Exercise: the mean nearest-neighbour distance of AlGa6InN8 (Cm) as a function of the strain along [100] under uniaxial stress

Suppose we need AlGa6InN8 (Cm) with a mean nearest-neighbour distance of 1.931 Å, within 0.001 Å. Which strain along [100] under uniaxial stress achieves this? Calculations with PET-OMAD-S in UPET 0.3.1 will tell. Calculations are available only at the following settings: -3, -1.5, 0, +1.5 and +3 %.

Starting at +3 %, the calculation yields 1.953 Å. So far the result is too high. We know that stretching a crystal usually moves its atoms apart. Following that, the next run uses 0 % and yields 1.944 Å. Drawing a straight line through the last two points gives an estimate of about -4.3 %. We run the nearest setting, -3 %, and get 1.931 Å. That value lies close enough to the target of 1.931 Å, and the search stops after three runs.